# Picking a crystal by its bulk modulus: a look at crystals that contain indium

The search is for one of 12 crystals that contain indium with a bulk modulus of 22.52 GPa, give or take 3.00 GPa. Each candidate is calculated in turn with r2SCAN in VASP.

The table below collects the volume per atom of each candidate, taken from earlier calculations.

```
candidate,structure,volume per atom (Å³)
AlIn3Sb2P2,Amm2,28.72
In2PN,Pmc2_1,20.19
AlInAsP,Pmm2,24.15
InTlTe2,I4/mcm,34.11
GaInP2,R3m,22.96
GaInHgTe4,I-4,34.13
GaIn2AsP2,P3m1,24.75
InAs,Pa-3,26.10
Ga4InAs5,I-4,23.80
GaIn3N4,Cm,14.50
In2PN,P-4m2,20.25
AlGaInAs3,P3m1,24.65
```

The choice is guided by a pattern seen earlier in crystals that contain indium. Those whose volume per atom is larger mostly have a lower bulk modulus. We start with GaInP2, which comes out at 75.57 GPa. That is too high, so the next pick has a larger volume per atom: InTlTe2, at 34.11 Å³. It gives 22.99 GPa. That settles it: this crystal is the one we were after.